At which pressure does TiNi2PtSi4 (Pm) have a lattice parameter b of 2.790 Å, within 0.010 Å? We answer this question with LDA calculations in SIESTA 5.4.2. Our runs are limited to the settings 0, 5, 10 and 15 GPa.

The first run, at 0 GPa, gives 3.042 Å. The current value is too high, and pressure usually shortens the lattice parameters. The next setting is therefore 5 GPa. It returns 2.958 Å.

From a linear estimate based on the last two runs, we expect the target near 15.0 GPa. We run at 15 GPa, the closest available setting, and obtain 2.794 Å. The search stops here, with three runs in total, because this value matches 2.790 Å closely enough.